Here the search runs over crystals, not settings: 10 crystals that contain silicon, each calculated in turn with PET-OMat-S in UPET, until one has a mean nearest-neighbour distance of 2.484 Å within 0.007 Å.

We already have the mean atomic mass for all of them, as listed below.

| candidate | structure | mean atomic mass (u) |
|---|---|---|
| Si3Ge5Sn2 | R3m | 68.5 |
| SiGe7Sn2 | Imm2 | 77.4 |
| Pt4Si3Ge | Pm | 117.2 |
| Si8GeSn3 | P31m | 54.5 |
| PdPtSi | P4_2/mmc | 109.9 |
| Si4Ge | R-3m | 37.0 |
| Si6Ge5Sn | P31m | 54.2 |
| Si3SnS8 | C2 | 38.3 |
| SiSe2 | C222_1 | 62.0 |
| CoNi3SiGe | P3m1 | 56.0 |

We can use a trend from earlier results: in crystals that contain silicon, a higher mean atomic mass usually comes with a larger mean nearest-neighbour distance. We start with CoNi3SiGe. Its mean nearest-neighbour distance comes out as 2.344 Å. Since the value is too low, the next candidate has a higher mean atomic mass: SiGe7Sn2 with 77.4 u, giving 2.521 Å. From the last two results, a linear estimate gives a mean atomic mass of about 72.9 u. We take Si3Ge5Sn2, the nearest remaining crystal at 68.5 u, and get 2.484 Å. So this is the crystal we wanted, found after three runs.